The question is which of 11 crystals that contain aluminium has a minimum direct gap of 6.16 eV, within 0.20 eV. We calculate the minimum direct gap one candidate at a time with PBE0 in VASP. All structures used here come from an earlier relaxation with PBE. Here is the known mean atomic mass for every candidate.

```json
[
  {"candidate": "AlBSbAs", "structure": "P3m1", "mean atomic mass (u)": 59},
  {"candidate": "AlCuAsBr", "structure": "I2_12_12_1", "mean atomic mass (u)": 61},
  {"candidate": "InAlN2", "structure": "R3m", "mean atomic mass (u)": 42},
  {"candidate": "Al5As3P2", "structure": "R3m", "mean atomic mass (u)": 42},
  {"candidate": "Al4In2Sb4AsP", "structure": "P3m1", "mean atomic mass (u)": 78},
  {"candidate": "Al2InN3", "structure": "P3m1", "mean atomic mass (u)": 35},
  {"candidate": "YSc2AlO6", "structure": "R3", "mean atomic mass (u)": 30},
  {"candidate": "ScAlMgO4", "structure": "R3m", "mean atomic mass (u)": 23},
  {"candidate": "AlIn2N3", "structure": "P3m1", "mean atomic mass (u)": 50},
  {"candidate": "Al2GaIn2Sb5", "structure": "R3m", "mean atomic mass (u)": 96},
  {"candidate": "AlGa6Sb7", "structure": "Cm", "mean atomic mass (u)": 93}
]
```

Earlier results for crystals that contain aluminium show that a higher mean atomic mass mostly goes with a smaller minimum direct gap. We use that to guide the choice.

1. We start with InAlN2. Its minimum direct gap is 2.17 eV.
2. Since the value is too low, we try YSc2AlO6, which has a lower mean atomic mass of 30 u. Result: 7.03 eV.
3. A linear estimate from the last two points lands at about 32 u for mean atomic mass. The closest remaining candidate is Al2InN3 (35 u), which gives 2.92 eV.

No hit this time. With a target of 6.16 eV and the rule we searched by, the mean atomic mass we need lies between 30 u and 35 u, and none of the untried candidates falls inside it. This is after three runs. The closest value on record is YSc2AlO6's, 7.03 eV.